## Finding the biaxial strain in the (10-10) plane that gives Sc3AlInN5 (R3m) a chosen strain normal to the plane

For Sc3AlInN5 (R3m), which biaxial strain in the (10-10) plane gives a strain normal to the plane of 0.374 %? Within 0.080 % is close enough. Calculations with PET-MAD-S 1.6 in UPET 0.3.1 will tell. Only a fixed set of settings is allowed: -1.5, -0.75, +0.75 and +1.5 %.

A first calculation at −1.5 % gives 0.865 %.

The current value is too high. It is known that a crystal that is stretched in a plane usually gets thinner across it. This points towards +0.75 %, which gives −0.423 %.

A straight line through the last two runs reaches the target at about −0.64 %. The nearest setting available is −0.75 %. It gives 0.419 %.

The result falls within the tolerance. No further runs are needed.